Searching among crystals that contain oxygen for a given minimum direct gap

We search 8 crystals that contain oxygen for a minimum direct gap of 2.2 eV, within 0.1 eV, calculating one candidate at a time with rSCAN in GPAW. Each candidate has already had its formation energy calculated, and these earlier results are summarised below.

```
candidate     structure  formation energy (eV/atom)
AgPO3               R3m                     -1.3257
ZrO2           fluorite                     -3.7253
HfSeO      half-Heusler                     -1.6348
HfGeO4             Cmmm                     -2.7332
NaLi7O4           P-43m                     -1.8164
Ba2MgWO6          Fm-3m                     -2.9929
MgO           rock salt                     -2.9845
HfSnO4             Cmmm                     -2.8395
```

For crystals that contain oxygen, earlier results indicate that the formation energy and the minimum direct gap mostly move in opposite directions, with a higher formation energy going with a smaller minimum direct gap. We let this guide the search.

1. ZrO2 is calculated first, and its minimum direct gap is 4.3 eV.
2. The value is too high. A higher formation energy should help, so we take HfGeO4, whose formation energy is -2.7332 eV/atom, and obtain 2.2 eV.

This crystal satisfies the target of 2.2 eV, which ends the search.